## Which of the crystals that contain selenium has the wanted maximum zone-centre phonon frequency without LO shift?

Which of these 14 crystals that contain selenium has a maximum zone-centre phonon frequency without LO shift of 241.74 cm⁻¹, within 10.00 cm⁻¹? To answer that, the candidates were calculated one at a time with PET-OMAD-S in UPET 0.3.1.

Before starting, we already had the mean atomic mass for all candidates, given in the following table.

| candidate | structure | mean atomic mass (u) |
|---|---|---|
| Cd6TeSe3S2 | C2 | 91.92 |
| Cd2SeS | P3m1 | 83.96 |
| In4Se3 | R-3m | 99.46 |
| MgCd6Te6Se | Cm | 110.24 |
| Be2Cd4Te3Se3 | P3m1 | 90.61 |
| InTlCu2Se4 | I-4 | 95.27 |
| InTlTeSe | Ima2 | 131.44 |
| SiSe2 | I-42d | 62.01 |
| Ge6SeS5 | P-3m1 | 56.25 |
| WSe3 | ReO3 type | 105.19 |
| Zn2Hg2Te3Se | R3m | 124.21 |
| NiSe | P4_2/mmc | 68.83 |
| TaNbSe3 | P2_1/m | 102.15 |
| CdPbSe2 | R-3m | 119.39 |

The choice is guided by earlier results for crystals that contain selenium: in those, a higher mean atomic mass mostly came with a lower maximum zone-centre phonon frequency without LO shift.

1. For the first run I took SiSe2, and the result is 440.82 cm⁻¹.
2. This is more than the target, which points toward a higher mean atomic mass. WSe3, with 105.19 u, gives 250.46 cm⁻¹.

This crystal is the answer, since its result is within the tolerance of the target.